We searched for the biaxial strain in the (001) plane that brings the mean nearest-neighbour distance of Ti5NiSi2B (Amm2) to 2.389 Å within 0.002 Å, calculating each setting with PBEsol in Quantum ESPRESSO. Calculations are available only at -1, 0, +1 and +2 %, so the answer is limited to these settings.

Starting at 0 %, we obtain 2.377 Å. The value so far is too low, and since stretching a crystal usually moves its atoms apart, the next run moved to +2 %, which gave 2.399 Å. By a linear estimate from the last two results the target lies near +1.1 %, so the next run was at +1 %, the closest available, giving 2.388 Å. This is within the tolerance, which ends the search after three runs.